The task here is to find the biaxial strain in the (0001) plane that brings the density of Al5InN6 (P3m1) to 4.256 g/cm³, with a tolerance of 0.007 g/cm³. The answer comes from calculations with PET-OMAD-S using UPET 0.3.1. Calculations are available only at the following settings: -2.4, -1.6, -0.8 and 0 %.

A first run at 0 % yields 4.103 g/cm³. The value so far is too low. Since stretching a crystal usually lowers its density, the next setting should lie on the side this indicates, so we try -1.6 %. It gives 4.201 g/cm³. A linear estimate from the last two runs puts the target at about -2.50 %. The nearest setting we can use is -2.4 %, and it gives 4.252 g/cm³. With this, the target of 4.256 g/cm³ is met within the tolerance, and the search is complete.